### Identifying a crystal with a given shear modulus among crystals that contain tin

We search 10 crystals that contain tin for one with a shear modulus of 35.48 GPa within 2.00 GPa, calculating shear modulus with MACE-MPA-0 in MACE for one candidate at a time.

Earlier calculations give the volume per atom of each candidate:

```
candidate          volume per atom (Å³)
Zn3Al2SnO8 (Cm)                  11.132
La8Sn5Pb (I-4)                   33.710
Co2NiSn2S2 (C2/m)                15.797
BaTiSnPbO6 (Imm2)                15.185
SnP2 (Pa-3)                      21.443
ScSi4Sn3 (Pm-3m)                 21.898
Ni5Sn (R32)                      12.250
Sr2SnPbO6 (C2/m)                 14.594
CaMoSnO6 (P312)                  13.917
Si4SnC5 (I-4m2)                  11.558
```

Candidates are ordered using a trend found earlier for crystals that contain tin, in which a larger volume per atom mostly goes with a lower shear modulus.

Starting with Sr2SnPbO6, the shear modulus is 55.85 GPa. This is above the target, so the next candidate has a larger volume per atom: SnP2, with a volume per atom of 21.443 Å³. It gives 35.85 GPa. With this result, the crystal matching the target of 35.48 GPa is found.